# Finding the pressure at which KNaZn2F6 (Fm-3m) reaches the wanted band gap

At what pressure does KNaZn2F6 (Fm-3m) reach a band gap of 3.66 eV, to within 0.01 eV? I run PBE+D3(BJ) calculations in Quantum ESPRESSO to answer that. The available runs cover 0, 3, 6, 9 and 12 GPa, with nothing in between.

The first result, at 0 GPa, is 3.53 eV. A value below the target came from the very first run, which used an extreme setting. Only the settings on the opposite side are left, and 3 GPa is tried next, giving 3.58 eV. From the last two runs, a linear estimate gives about 7.8 GPa. The nearest available setting is 9 GPa, and there I get 3.65 eV. That meets the target: at 9 GPa the value is 3.65 eV, after three runs in all.

Here are all of those runs in one table, in the order I made them.

```
pressure (GPa)  band gap (eV)
0                        3.53
3                        3.58
9                        3.65
```